Which of the crystals of space group R-3m that contain nitrogen has the wanted band gap?

We looked for a crystal among 10 crystals of space group R-3m that contain nitrogen whose band gap is 0.845 eV, with a tolerance of 0.090 eV. Each candidate was calculated in turn with AM05 in SIESTA 5.4.2. For every candidate the mean atomic mass is already known, and we list it here.

```
candidate  mean atomic mass (u)
CaGeN2                    35.18
Y2In3N5                   59.23
Zr2Ti3N5                  39.61
Y2Ga3N5                   45.70
ZrHf4N5                   87.52
CdCN2                     38.11
SrZrN2                    51.71
CdGeN2                    53.26
Y2Sc3N5                   38.27
Al4InN5                   29.28
```

For crystals of space group R-3m that contain nitrogen, a higher mean atomic mass usually goes along with a smaller band gap, based on earlier results. This helped us choose the next candidate.

The first candidate is ZrHf4N5, and its band gap comes out as 0.000 eV. The result is too low. CdGeN2, with a mean atomic mass of 53.26 u, is a candidate with a lower mean atomic mass, and it gives 0.000 eV. The value is below the target, so we picked Zr2Ti3N5, which has a lower mean atomic mass (39.61 u). Its result is 0.000 eV. This is lower than we want, so we went to Al4InN5, whose mean atomic mass of 29.28 u is lower. We get 2.695 eV. Following a straight line through the last two points, the target should be at a mean atomic mass of roughly 36.37 u. CaGeN2 (35.18 u) is the closest remaining candidate, and it gives 0.830 eV. That is close enough, so this is the one.